Among 12 crystals that contain oxygen, a crystal with a shear modulus of 147.70 GPa is sought, with a tolerance of 4.00 GPa. Each candidate is calculated in turn, using rigid-ion Morse in LAMMPS.

Earlier calculations provide the volume per atom of the candidates. The following table summarises them.

\begin{tabular}{lr}
\hline
candidate & volume per atom (Å³) \\
\hline
Zr2GeO6 (P-3m1) & 10.4 \\
SiGeSn2O8 (Cmm2) & 10.4 \\
MgTiSnO5 (Cmc2\_1) & 12.3 \\
MgZnSiO4 (Cm) & 11.2 \\
Si3GeO8 (C2/m) & 8.6 \\
Ca2GeO4 (P2\_1/c) & 14.5 \\
MgCoO2 (P3m1) & 12.0 \\
ZnO (P4\_2/mnm) & 12.1 \\
MgCoO2 (Pmc2\_1) & 12.0 \\
Sr2TiSnO6 (Fm-3m) & 12.7 \\
Mg2Zn3O5 (R3m) & 11.8 \\
MgSiO3 (R3c) & 8.9 \\
\hline
\end{tabular}

For crystals that contain oxygen, earlier results link volume per atom and shear modulus. Those with a larger volume per atom mostly have a lower shear modulus. This relation guides the choice.

Sr2TiSnO6 is calculated first. The result is 93.04 GPa. A result that is too low calls for a smaller volume per atom. The candidate SiGeSn2O8 has 10.4 Å³. It yields 136.51 GPa. Being below the target, this calls for a candidate with a smaller volume per atom. MgSiO3, at 8.9 Å³, gives 93.31 GPa. The result for MgSiO3 moved away from the target, against the rule of thumb. The volume per atom is therefore not all that counts. Since the result is too low, Si3GeO8 is chosen next for its smaller volume per atom of 8.6 Å³. It yields 147.06 GPa. With this result, the target of 147.70 GPa is met within the tolerance. The crystal sought has thus been found.